We look for the biaxial strain in the (001) plane that gives W3MoO12 (P4mm) a density of 6.225 g/cm³, within 0.008 g/cm³, using PET-MAD-S 1.6 calculations in UPET 0.3.1. Keep in mind that calculations are possible at -1.5, -0.75, 0, +0.75 and +1.5 % only.

At −1.5 %, the first run gives 6.301 g/cm³. So far the result is too high, and it is known that stretching a crystal usually lowers its density. The search therefore continues with −0.75 % and obtains 6.267 g/cm³.

Next, a linear estimate from the last two runs gives about +0.18 %, so the run is made at 0 %. It gives 6.228 g/cm³. This result lies within the tolerance, and the search ends here.